The task is to locate the biaxial strain in the (0001) plane at which AlH3 (R-3c) reaches a band gap of 2.25 eV, with a tolerance of 0.01 eV. Calculations were done with PBEsol in GPAW 26.7.0 with local orbitals. Only the following settings can be checked: -0.75, 0, +0.75 and +1.5 %.

The first run, at +0.75 %, gives 2.21 eV.
That is too low, and one run does not show which way to go. A second run at 0 % gives 2.23 eV.
Drawing a straight line through the last two results puts the target near −0.75 %. At −0.75 %, the nearest setting available, the result is 2.25 eV.
That is within tolerance of the target, so the search stops here.